Ionisation energy as a selection criterion within films that contain arsenic

Among 12 films that contain arsenic, which has an ionisation energy of 4.82 eV, within 0.03 eV? To find out, we calculated the ionisation energy of one candidate at a time with PBE in VASP. The table below gives the mean nearest-neighbour distance for each candidate, as obtained in earlier calculations.

| candidate | crystal structure | film | mean nearest-neighbour distance (Å) |
|---|---|---|---|
| Al4AsP3(010) | Cm | 5.9 Å | 2.368 |
| Ga4As3P(11-20) | R3m | 6.0 Å | 2.435 |
| TaAs(100) | I4_1md | 3.5 Å | 2.540 |
| GaAs(110) | zinc blende | 16.3 Å | 2.477 |
| In5Sb2As2P(11-20) | R3m | 8.9 Å | 2.690 |
| AlGaSbAs(010) | Cm | 4.2 Å | 2.483 |
| Ga5AsP4(100) | Imm2 | 7.9 Å | 2.369 |
| AlInAs2(11-20) | R3m | 4.2 Å | 2.481 |
| GaInSbAs(11-20) | R3m | 6.6 Å | 2.612 |
| InAs(110) | zinc blende | 8.8 Å | 2.659 |
| AlGa2As3(010) | Imm2 | 6.1 Å | 2.474 |
| Al2InAs2P(100) | Imm2 | 4.1 Å | 2.404 |

In earlier results for films that contain arsenic, the mean nearest-neighbour distance and the ionisation energy mostly move in opposite directions, so that a larger mean nearest-neighbour distance goes with a lower ionisation energy. We use this to pick candidates.

Starting with Al2InAs2P(100), we obtain an ionisation energy of 5.53 eV. Since the result is too high, we moved to a larger mean nearest-neighbour distance and calculated In5Sb2As2P(11-20) (2.690 Å), obtaining 4.81 eV. The search is complete: this is the crystal being looked for.